For Ca2SiO4 (I4/mmm), we look for the biaxial strain in the (110) plane that gives a volume per atom of 10.76 Å³ within 0.03 Å³. Each run is a calculation with MACE-MPA-0 in MACE. The setup permits calculations at -1, 0, +1 and +2 %, and no other values can be chosen.

At 0 %, the calculation yields 10.92 Å³.

It is known that stretching a crystal usually gives it more volume. With the present value too high, the search therefore continues with −1 %, and the result is 10.75 Å³.

The result falls within the tolerance, and the search stops after two runs.